**How the volume per atom of GeO2 (rutile) depends on strain along [100] under uniaxial stress: status of the search**

I am looking for the strain along [100] under uniaxial stress at which the volume per atom of GeO2 (rutile) comes to 9.78 Å³ (within 0.01 Å³), using SevenNet-l3i5 in SevenNet. Runs are possible only at -1.6, -0.8, 0, +0.8 and +1.6 %, so the answer has to come from these settings.

I started at 0 %, which gives 9.73 Å³. The value so far was too low. Since stretching a crystal usually gives it more volume, I moved to +0.8 %, on the side this points to, and obtained 9.76 Å³. A straight line through the last two runs reaches the target at about +1.33 %. The nearest available setting is +1.6 %, which gives 9.79 Å³. This result lies within the tolerance, and I ended the search at this point.